To find the strain along [010] under uniaxial stress for which the band gap of ZrHfSiO6 (P2) equals 4.590 eV within 0.006 eV, we run a series of LDA calculations in SIESTA. The structures used here come from a prior relaxation with PBEsol. We can run calculations at 0, +1.5, +3 and +4.5 %, and at no other settings.

We start at +4.5 %, which gives 4.481 eV.

With the first run already at an end of the range and its value too low, there was just one direction left to go. Moving that way to +3 % gave 4.546 eV.

From a linear estimate based on the last two runs, the target lies at about +2.0 %. Running at +1.5 %, the nearest available setting, yields 4.590 eV.

This meets the tolerance, and the search ends here, having taken three runs in total.